A target maximum gap near the Fermi level among point defects in crystals that contain gallium

This search covers 12 point defects in crystals that contain gallium. The target is a maximum gap near the Fermi level of 0.89 eV, within 0.10 eV. PBEsol calculations in VASP are run for one candidate at a time.

Earlier calculations provide one distance to the site's neighbours per candidate. The table lists these values.

| candidate | crystal structure | defect | mean distance to neighbours (Å) |
|---|---|---|---|
| Ga2In3AsP4 | R3m | 8.33% Si | 2.471 |
| AlGa2As2P | Pm | Te-doped, cell of 24 atoms | 2.698 |
| Ga4As3P | R3m | Bi-doped, cell of 32 atoms | 2.609 |
| Al3Ga2InAs6 | Pm | Zn-doped, cell of 24 atoms | 2.448 |
| Al4Ga2Sb3As3 | Cm | 11.1% Se | 2.567 |
| Al4GaSb5 | Imm2 | Cd-doped, cell of 30 atoms | 2.755 |
| Ga2AsP | Cm | 16.7% Sn | 2.609 |
| GaBO3 | R-3c | Zn-doped, cell of 40 atoms | 2.068 |
| GaNO4 | I-4 | Ge-doped, cell of 24 atoms | 1.800 |
| GaInP2 | R3m | Sn-doped, cell of 28 atoms | 2.521 |
| Ga4SnO8 | C2/m | Al-doped, cell of 26 atoms | 1.784 |
| AlGaO3 | R3 | Si-doped, cell of 40 atoms | 1.827 |

For point defects in crystals that contain gallium, earlier results link the distance to the site's neighbours and the maximum gap near the Fermi level. Where the distance to the site's neighbours is larger, the maximum gap near the Fermi level is mostly smaller. This guides the selection.

The calculation for Ge-doped GaNO4 comes first. It yields 1.66 eV. The result exceeds the target. So we choose Zn-doped GaBO3, whose distance to the site's neighbours is larger at 2.068 Å. Its result is 4.09 eV. For Zn-doped GaBO3, the result went the wrong way. The distance to the site's neighbours alone does not determine the outcome. To bring the result down, the search picks a crystal with a larger distance to the site's neighbours: Cd-doped Al4GaSb5 (2.755 Å). It gives 0.83 eV. This crystal fulfils the target of 0.89 eV. The search is complete.